For MoSe2 (P6_3/mmc), the biaxial strain in the (0001) plane is varied until the maximum zone-centre phonon frequency without LO shift comes to 347 cm⁻¹ within 1 cm⁻¹. Runs use GPAW 26.7.0 with PBE+D3(BJ). Calculations can be run at -3, -1.5, 0, +1.5 and +3 % and at no other settings.

Run 1 at 0 %: 351 cm⁻¹.

The result lies above the target, and a single run gives no direction. The run at -1.5 % gives 355 cm⁻¹.

A straight line through the last two runs reaches the target at about +1.5 %. The nearest available setting, +1.5 %, gives 347 cm⁻¹.

The run at +1.5 % gives 347 cm⁻¹, which meets the target of 347 cm⁻¹. The search took three runs.